Adjusting the biaxial strain in the (001) plane to reach a target minimum direct gap in SiCO4 (P2_1)

Here it is shown how the biaxial strain in the (001) plane can be found at which the minimum direct gap of SiCO4 (P2_1) equals 6.37 eV to within 0.01 eV. Each run is a calculation with PBEsol in GPAW. Calculations can be run only at the following settings: -2.4, -1.2, 0, +1.2 and +2.4 %.

At 0 %, the first run gives 6.30 eV.

So far the value is too low. One run is not enough to show which way to go, so the calculation is repeated at +2.4 %, giving 5.97 eV.

Since the last step went the wrong way, a setting on the other side is tried next: -1.2 %. This gives 6.37 eV.

This is within the tolerance, so the search is complete.